At what biaxial strain in the (10-10) plane does Re (hcp) reach a volume per atom of 14.286 Å³, to within 0.050 Å³? Calculations with PBEsol in the unnamed code can settle this. For this one, runs can be done at -3, -1.5, 0, +1.5 and +3 % and nowhere in between.

Starting at 0 %, the run gives 14.555 Å³. At this point the result is too high. The physics helps here: stretching a crystal usually gives it more volume. So -3 % is the sensible next step, and it returns 14.061 Å³. Drawing a straight line through the last two points puts the target near -1.6 %. The closest setting I can use is -1.5 %, and it gives 14.302 Å³. That meets the target within the tolerance, and the search ends here.